Among 14 crystals of three elements, we look for one with a formation energy within 0.09 eV/atom of −0.40 eV/atom. Calculations with MACE-MPA-0 in MACE are run for one candidate at a time.

We begin from earlier calculations, which give the following mean nearest-neighbour distance for the candidates.

```
candidate  structure  mean nearest-neighbour distance (Å)
ZnSn2O5         Cmcm                                2.032
Hf3Ta5C8        R-3m                                2.252
In2Cu3Ag        Amm2                                2.713
Co3Cu3Sb2      P-4m2                                2.665
Ti4Au3Ir      P4/mmm                                2.755
AgSbTe2       P4/mmm                                3.064
ZrSn3O8         Immm                                2.097
Mg3AsP         P-3m1                                2.647
Fe6Pd5Pt      P4/mmm                                2.694
Ga6As5P         P3m1                                2.459
BeGa2O4       P2_1/m                                1.749
Si3Ge3P8          Pm                                2.272
SiGeO4            Cm                                1.661
Si3GeC2         Imm2                                2.001
```

The choice is guided by earlier results for crystals of three elements, in which a larger mean nearest-neighbour distance mostly comes with a higher formation energy. We begin with AgSbTe2. Its formation energy comes out as −0.07 eV/atom. This is too high, so the next candidate should have a smaller mean nearest-neighbour distance: Ti4Au3Ir, with 2.755 Å. It gives −0.43 eV/atom. This is the crystal we were looking for, so the search ends here.